Among 14 crystals of space group P-3m1, find one with a mean nearest-neighbour distance of 2.6593 Å to within 0.0300 Å. Each candidate needs its own MACE-MPA-0 calculation in MACE 0.3.16.

For each candidate we already have the mean atomic mass:

```
candidate    mean atomic mass (u)
CoCu2Au3Sn6                124.10
La2YAl3O9                   39.44
LuSc2N3                     51.15
Al3Ni2                      39.67
MgCd2O3                     49.52
NaAu3Se2                   128.64
TiMoN2                      42.96
Ce2HfO6                     61.64
HfTaMoC3                    81.90
Hf4Ru2BN                   117.61
ZrNb2CN2                    52.84
Zr2HfS6                     61.48
Li4AlGa3O8                  24.49
ZrHf2O6                     60.47
```

We use a rule from earlier results for crystals of space group P-3m1. A higher mean atomic mass usually comes with a larger mean nearest-neighbour distance. This guides the choice.

1. Our first choice is Hf4Ru2BN. The calculation gives 2.4043 Å.
2. The value falls short. We choose NaAu3Se2 next, since its mean atomic mass, 128.64 u, is higher. It gives 2.6828 Å.

That matches 2.6593 Å. The search ends after two runs.